Goal: find the pressure at which the lattice parameter b of SiO2 (C222_1) reaches 8.6090 Å, within 0.0100 Å. Calculations with r2SCAN in the unnamed plane-wave code answer this. We can run at 0, 1.5, 3 and 4.5 GPa, nothing in between.

A first calculation at 1.5 GPa yields 8.7265 Å.

Next run: 3 GPa, chosen because the value is too high and pressure usually shortens the lattice parameters. It gives 8.6426 Å.

The last step went the right way but not far enough, so the next run is at 4.5 GPa, further on. It gives 8.5724 Å.

Neither 3 GPa nor 4.5 GPa is within the tolerance, although 8.6090 Å falls between their results and no available setting lies between them. Best: 3 GPa, 8.6426 Å. Interpolating linearly gives about 3.7 GPa.